### Searching over the biaxial strain in the (001) plane for a target mean nearest-neighbour distance in TiCu4S4 (I-42m)

This section shows how the biaxial strain in the (001) plane needed for a mean nearest-neighbour distance of 2.275 Å in TiCu4S4 (I-42m) can be found by calculation. We accept a deviation of 0.001 Å and use PBEsol in VASP. It should be kept in mind that runs are possible at -4.5, -3, -1.5 and 0 % and at no other settings.

To begin with, we try -1.5 %, and the result is 2.281 Å.

The value so far is too high. We know that stretching a crystal usually moves its atoms apart, so the next setting to try is -3 %. It gives 2.275 Å.

With this result the target is met within the tolerance. In total the search required two runs.